Using VASP 6.6.1 with PBEsol, we search for the biaxial strain in the (001) plane at which the mean nearest-neighbour distance of SiGe3Sn2 (Imm2) equals 2.5257 Å to within 0.0010 Å. We are restricted here to a fixed set of settings, namely -1, -0.5, 0, +0.5 and +1 %.

We begin at -0.5 %, which gives 2.5147 Å. The result is too low. Physics helps with the next choice here: stretching a crystal usually moves its atoms apart. Following this, we move to 0 %, which gives 2.5202 Å.

By a linear estimate through the last two runs, the target lies near +0.50 %. The run at +0.5 %, the nearest available setting, gives 2.5257 Å. Since this falls within the tolerance, the search ends after three runs.